At what biaxial strain in the (010) plane does the density of Fe3CoNi8 (P2/m) reach 9.55 g/cm³, within 0.02 g/cm³? Calculations with LDA in the unnamed plane-wave code answer this question. The available runs are limited to -1.5, 0, +1.5 and +3 %.

At 0 %, the calculation yields 9.42 g/cm³.

The current value is too low. Since stretching a crystal usually lowers its density, the setting should move accordingly. The next run uses -1.5 %. Its value is 9.55 g/cm³. The tolerance is satisfied. The search therefore ends.